Which of these 10 crystals that contain barium has a minimum direct gap of 4.788 eV, give or take 0.200 eV? We work through them one by one with PBE+D3(BJ) runs in CP2K. Below is the formation energy per candidate, as found in earlier calculations.

```
candidate  structure  formation energy (eV/atom)
BaBiBrO2        I4mm                     -1.9672
BaAg2S2        P-3m1                     -0.9531
BaMg2P2        P-3m1                     -0.9417
BaSiN2           R3m                     -0.3407
Ba3Sn2      P4_32_12                     -0.6912
BaCl2          P-62m                     -2.7941
BaCl2      CdI2 type                     -2.6355
BaNa2S2        P-3m1                     -1.6150
BaO        rock salt                     -2.6091
BaMg2Sb2       P-3m1                     -0.7394
```

For crystals that contain barium, past results show formation energy and minimum direct gap mostly moving in opposite directions: a higher formation energy, a smaller minimum direct gap. That steers the search.

First candidate: BaNa2S2, with a minimum direct gap of 2.906 eV. Below target. Next is BaCl2 (CdI2 type), with a lower formation energy (-2.6355 eV/atom). Result: 4.728 eV. This one fits 4.788 eV within the tolerance, so the search ends here after two runs.